Which of 13 crystals of two elements has a volume per atom of 12.96 Å³, within 0.80 Å³? The volume per atom is calculated with RPBE in VASP, one candidate at a time.

Known values of the mean atomic mass are given for all candidates in the following table.

| candidate | structure | mean atomic mass (u) |
|---|---|---|
| TiN | rock salt | 30.94 |
| TaAg | Cmmm | 144.41 |
| SiO2 | rutile | 20.03 |
| VC | rock salt | 31.48 |
| TaNb | Cmmm | 136.93 |
| CoCu | P4/mmm | 61.24 |
| GaSb | wurtzite | 95.74 |
| NbP | Cmcm | 61.94 |
| MgO2 | I4_1/amd | 18.77 |
| HfGe | zinc blende | 125.56 |
| Ga2Au | antifluorite | 112.14 |
| ScNi5 | P6/mmm | 56.40 |
| SrSi2 | P6/mmm | 47.93 |

Among crystals of two elements, those with a higher mean atomic mass have mostly been found to have a larger volume per atom as well. The choice is guided accordingly. The first candidate is VC, and its volume per atom comes out as 9.14 Å³. The value falls short of the target. Next, ScNi5 is chosen for its higher mean atomic mass (56.40 u), and 13.29 Å³ is obtained. This crystal is accordingly taken as the one that was looked for, and no further crystals are examined.